# The density of Ti3AlC2 (P6_3/mmc) as a function of the biaxial strain in the (0001) plane

The task is to find the biaxial strain in the (0001) plane that brings the density of Ti3AlC2 (P6_3/mmc) to 4.24 g/cm³, within 0.01 g/cm³. Each run is a calculation with r2SCAN in VASP. Runs are possible at -3, -2, -1 and 0 %, and at no other setting.

At -3 %, the starting point, the value is 4.45 g/cm³. The current value is too high. We recall that stretching a crystal usually lowers its density. This points to -2 % as the next setting, and the calculation gives 4.38 g/cm³. Drawing a straight line through the last two points, we expect the target near 0.0 %. The run at 0 %, the nearest setting, gives 4.24 g/cm³. The result is close enough to 4.24 g/cm³. The search is complete after three runs.